**A crystal with a given Debye temperature among crystals that contain lead**

Target: a Debye temperature of 239 K, within 9 K. Candidates: 13 crystals that contain lead. Each is calculated with PBEsol in GPAW, one at a time. Known values of the mean atomic mass for all candidates:

```json
[
  {"candidate": "MgPbS2", "structure": "P4/mmm", "mean atomic mass (u)": 73.9},
  {"candidate": "HgPbTe2", "structure": "P4/mmm", "mean atomic mass (u)": 165.7},
  {"candidate": "BaPb2", "structure": "CdI2 type", "mean atomic mass (u)": 183.9},
  {"candidate": "Pb3SeS2", "structure": "I4/mmm", "mean atomic mass (u)": 127.4},
  {"candidate": "Ge2PbC3", "structure": "P3m1", "mean atomic mass (u)": 64.7},
  {"candidate": "YVPb2O6", "structure": "Amm2", "mean atomic mass (u)": 65.0},
  {"candidate": "WMoPb2O8", "structure": "I-4", "mean atomic mass (u)": 68.5},
  {"candidate": "Ti2SnPbO6", "structure": "I4mm", "mean atomic mass (u)": 51.8},
  {"candidate": "InCuPb2", "structure": "P4/mmm", "mean atomic mass (u)": 148.2},
  {"candidate": "RbPbI3", "structure": "cubic perovskite", "mean atomic mass (u)": 134.7},
  {"candidate": "Ga2CdPbAs4", "structure": "I-42m", "mean atomic mass (u)": 94.8},
  {"candidate": "SrPbO2", "structure": "P4/mmm", "mean atomic mass (u)": 81.7},
  {"candidate": "Pb2SbF", "structure": "P4/mmm", "mean atomic mass (u)": 138.8}
]
```

For crystals that contain lead, a higher mean atomic mass mostly goes with a lower Debye temperature. The choice of candidate follows this.

The search begins with InCuPb2. The calculated Debye temperature is 111 K. Too low. Next is SrPbO2, whose mean atomic mass is lower at 81.7 u. The result is 318 K. The linear estimate for the mean atomic mass is about 107.1 u. Ga2CdPbAs4 comes closest among the remaining candidates, at 94.8 u. Result: 241 K. This crystal matches the target. No further candidates are needed.